# Reaching a target volume per atom in AlAgS2 (P3m1) by varying the share of Al replaced by Ga

We want the share of Al replaced by Ga at which AlAgS2 (P3m1) has a volume per atom of 18.52 Å³. A deviation of up to 0.03 Å³ is acceptable. The calculations use PBEsol in SIESTA. Only the settings 0, 33.3, 66.7 and 100 % are open to us.

At 0 %, the first run yields 18.13 Å³.

The first run used an extreme setting. Its value is too low. Only settings on one side remain. The next run uses 66.7 %. It gives 18.51 Å³.

This falls within the tolerance. No further runs are needed.